## Search over share of S replaced by Te for a chosen maximum zone-centre vibration frequency in SiS2 (Ibam)

The maximum zone-centre vibration frequency of SiS2 (Ibam) is to be brought to 547.99 cm⁻¹, within 10.00 cm⁻¹, by adjusting the share of S replaced by Te. Each setting is calculated with rVV10 using the unnamed code. Calculations are available only at the following settings: 0, 25, 50, 75 and 100 %.

A first calculation at 100 % gives 379.76 cm⁻¹. The search proceeds to 75 % and obtains 484.27 cm⁻¹. This follows from the first run, made at the edge of the range, having returned too low a value, which left only one side to explore.

On a straight line through the two latest runs, the target falls at about 60 %. At 50 %, the nearest setting, the value is 520.20 cm⁻¹. Drawing a straight line through the last two results gives about 31 % for the target. The run is made at 25 %, the nearest available setting, and yields 551.03 cm⁻¹. The search ends at 25 %, where the value of 551.03 cm⁻¹ meets the target of 547.99 cm⁻¹.